Crystals of space group Pmm2: search for a given minimum optical phonon frequency

To find which of 9 crystals of space group Pmm2 reaches a minimum optical phonon frequency of 78.33 cm⁻¹ within 5.00 cm⁻¹, we ran PBEsol calculations in the unnamed plane-wave code, one candidate at a time.

The table below lists the bulk modulus of each candidate, taken from earlier calculations.

| candidate | bulk modulus (GPa) |
|---|---|
| Li3Ag3Sn2 | 62 |
| HfTi2VN4 | 296 |
| TaWSiC | 246 |
| AlGaSbAs | 60 |
| Ta2NbVN4 | 348 |
| TaWMo2As4 | 201 |
| VWSiC | 239 |
| ZrNb3N4 | 319 |
| NbWSiC | 239 |

The choice followed earlier results for crystals of space group Pmm2, in which a higher bulk modulus was mostly accompanied by a higher minimum optical phonon frequency.

A first calculation for NbWSiC gave 105.15 cm⁻¹. Since the result was too high, we chose TaWMo2As4, with a lower bulk modulus (201 GPa). Its result was 77.63 cm⁻¹. That matched the target of 78.33 cm⁻¹, and no further crystals were checked.